For LiH (rock salt), which pressure gives a band gap of 2.31 eV? A result within 0.02 eV counts. We find out with LDA in Quantum ESPRESSO 7.5. The calculations can be done at 0, 5, 10 and 20 GPa. No other settings are available.

The first run, at 5 GPa, gives 2.42 eV. We are above the target, but one run gives no direction. The second run, at 20 GPa, gives 2.13 eV. From the last two runs, a linear estimate puts the target at about 10.7 GPa. We take 10 GPa, the closest available. It gives 2.31 eV. That falls within the tolerance. We are done after three runs.